To identify a crystal with a transverse speed of sound of 1.81 km/s (tolerance 0.10 km/s) among 11 crystals of three elements, r2SCAN calculations were run in VASP 6.6.1 for one candidate at a time.

Known values of the mean atomic mass for all candidates were as follows.

| candidate | mean atomic mass (u) |
|---|---|
| InCuSe2 (I-42d) | 84.08 |
| Ti3TaC4 (Pm-3m) | 46.57 |
| CaMg2N2 (P-3m1) | 23.34 |
| MgPbP2 (I-42d) | 73.36 |
| CrAgS2 (R3m) | 56.00 |
| InBP2 (R3m) | 46.89 |
| Mg5Se4S (Immm) | 46.95 |
| AlInO3 (cubic perovskite) | 37.96 |
| PbTiO3 (P4mm) | 60.61 |
| SrPbO3 (cubic perovskite) | 68.56 |
| KMgBi (P4/nmm) | 90.79 |

Candidates were selected using the trend found earlier for crystals of three elements: a higher mean atomic mass mostly came with a lower transverse speed of sound.

For PbTiO3, the first crystal calculated, the result was 2.33 km/s.

Since the value exceeded the target, the next candidate had a higher mean atomic mass. This was MgPbP2 (73.36 u), which gave 2.34 km/s.

Contrary to the expected trend, MgPbP2 gave a value further from the target, which showed that the mean atomic mass was not the sole factor. The search was continued. Since the value exceeded the target, the next candidate had a higher mean atomic mass. This was InCuSe2 (84.08 u), which gave 2.02 km/s.

The value was above the target. A crystal with a higher mean atomic mass, KMgBi at 90.79 u, was calculated next and yielded 1.79 km/s.

This value agreed with the target of 1.81 km/s within the tolerance, and the crystal was taken as the one sought.